This search looks for the strain along [001] under uniaxial stress at which the volume per atom of Si2GeSnO8 (Pm) equals 9.574 Å³ within 0.004 Å³. Each run is a MACE-MPA-0 calculation in MACE. The available settings are 0, +0.8, +1.6 and +2.4 %. I cannot run the calculation at any other value.

The run at 0 % comes first and gives 9.549 Å³. At this point the result was too low. It is known that stretching a crystal usually gives it more volume, so the next run used +1.6 % and gave 9.604 Å³. A straight line through the last two runs reaches the target at about +0.73 %. The nearest available setting is +0.8 %, which gives 9.576 Å³. That is within the tolerance, so the search stops here.